At which biaxial strain in the (001) plane does the mean nearest-neighbour distance of Nb2AsP (Imm2) reach 2.5113 Å, within 0.0010 Å? This is answered with LDA calculations in GPAW 26.7.0. The available settings are limited to -2.25, -1.5, -0.75 and 0 %.

First run, at 0 %: 2.5257 Å. Current result: too high. Because stretching a crystal usually moves its atoms apart, the search moves to -1.5 %. Result: 2.5115 Å. The result lies within tolerance. Total: two runs.